Calculations with PET-OMat-S in UPET determine the share of Nb replaced by Ta at which the lattice parameter b of NbP (I4_1md) comes to 4.7348 Å, within 0.0008 Å. Runs are available only at 0, 25, 50, 75 and 100 %.

Starting at 100 % gives a value of 4.7274 Å. Run one, at the end of the available range, fell short of the target. This left settings on a single side only. The next choice was 75 %, with a result of 4.7344 Å. This is within the tolerance. The search ends after two runs.